Candidates: 14 crystals of the CsCl type. Target longitudinal speed of sound: 3.011 km/s, within 0.100 km/s. Method: PET-MAD-S 1.6 in UPET 0.3.1, one candidate at a time. Earlier calculations give the mean nearest-neighbour distance of each candidate:

| candidate | mean nearest-neighbour distance (Å) |
|---|---|
| LiSc | 3.021 |
| ZrOs | 2.834 |
| TlCl | 3.325 |
| CaLi | 3.450 |
| YAu | 3.117 |
| LaTe | 3.419 |
| MgAu | 2.839 |
| YZn | 3.090 |
| RuSi | 2.524 |
| LuAu | 3.025 |
| AlRh | 2.581 |
| LuHg | 3.134 |
| ZrNi | 2.767 |
| LaAg | 3.287 |

Earlier results for crystals of the CsCl type show a trend. Those with a larger mean nearest-neighbour distance mostly have a lower longitudinal speed of sound. This guides the choice. Candidate one is TlCl. Result: 2.384 km/s. This undershoots. The search turns to LuHg, whose mean nearest-neighbour distance is smaller at 3.134 Å. The result is 2.975 km/s. This crystal fits the requirement. No further candidates are needed.